Finding the pressure that gives SnPb3S4 (Cmmm) a desired maximum zone-centre phonon frequency without LO shift

At which pressure does the maximum zone-centre phonon frequency without LO shift of SnPb3S4 (Cmmm) come to 273.7 cm⁻¹, within 1.0 cm⁻¹? We settle this by calculations with LDA in SIESTA. Calculations are available only at the following settings: 0, 2, 4 and 6 GPa.

We begin at 0 GPa and obtain 248.1 cm⁻¹. The opening run was placed at the edge of the range of settings. Its result fell short of the target, which leaves only the settings on one side to explore. Moving to 4 GPa gives 266.1 cm⁻¹. A straight line through the last two runs reaches the target at about 5.7 GPa. The nearest available setting is 6 GPa, which gives 274.0 cm⁻¹. That is close enough to the target of 273.7 cm⁻¹, and the search stops.